**Matching a required elastic constant C11 within crystals of space group P4/mmm that contain oxygen**

The question is which of 9 crystals of space group P4/mmm that contain oxygen has an elastic constant C11 of 248.54 GPa, within 2.00 GPa. I calculate the elastic constant C11 with PBEsol in the unnamed plane-wave code, one candidate at a time.

I collected the formation energy of the candidates from earlier calculations in the following table.

| candidate | formation energy (eV/atom) |
|---|---|
| Mg2ZnCdO4 | -1.888 |
| Ba2SnPbO6 | -2.017 |
| SrCaSn2O6 | -2.215 |
| Sr2Ti2O5 | -3.013 |
| Mg2ZrTiO6 | -2.550 |
| Ca2ZrTiO6 | -3.164 |
| Ba2ZrTiO6 | -3.292 |
| Ba2GaSbO6 | -2.240 |
| Sr2ZrTiO6 | -3.273 |

Earlier results for crystals of space group P4/mmm that contain oxygen show that those with a higher formation energy mostly have a lower elastic constant C11. This relation guides the choice among the candidates.

I began with Ba2SnPbO6. Its elastic constant C11 comes out as 253.25 GPa. That is too high, so the next candidate should have a higher formation energy. I chose Mg2ZnCdO4, whose formation energy is -1.888 eV/atom. It gives 248.44 GPa. The result meets the target value 248.54 GPa, so this is the crystal I was looking for.